Which of 11 films with (11-20) faces has an ionisation energy of 6.586 eV, within 0.060 eV? We calculated the ionisation energy with LDA in GPAW 26.7.0, one candidate at a time. Structural relaxation had been done with PBE before these calculations.

We list below the band gap of each candidate. The values come from earlier calculations.

```
candidate          crystal structure                     film  band gap (eV)
In2B2AsP3(11-20)                   –   7 Å, As at the surface          0.444
NaInF4(11-20)                   R-3m                    7.8 Å          3.924
In3SbP2(11-20)                  P3m1                    4.4 Å          1.451
MgCd2Te2Se(11-20)               P3m1                    6.8 Å          1.624
CuAgBr2(11-20)                  P3m1                    6.3 Å          1.467
MgCdSeS(11-20)                  P3m1                    8.4 Å          1.958
ZnHg2SeS2(11-20)                P3m1                    4.2 Å          1.609
ZnS(11-20)                  wurtzite                    3.8 Å          2.964
BeSe(11-20)                        –  11 Å, Se at the surface          4.159
Sb(11-20)                       R-3m                    6.6 Å          0.337
MgPbTeSe(11-20)                  R3m                    8.5 Å          1.498
```

Among films with (11-20) faces, a larger band gap mostly goes with a higher ionisation energy, according to earlier results. This trend guided the search.

The first candidate is MgCd2Te2Se(11-20). Its ionisation energy is 5.720 eV. The result falls short of the target. MgCdSeS(11-20), with its larger band gap of 1.958 eV, gives 6.282 eV. The value is too low. The next candidate, ZnS(11-20), has a larger band gap of 2.964 eV and gives 6.559 eV. Its value matches 6.586 eV within the tolerance, so this crystal is the one we looked for.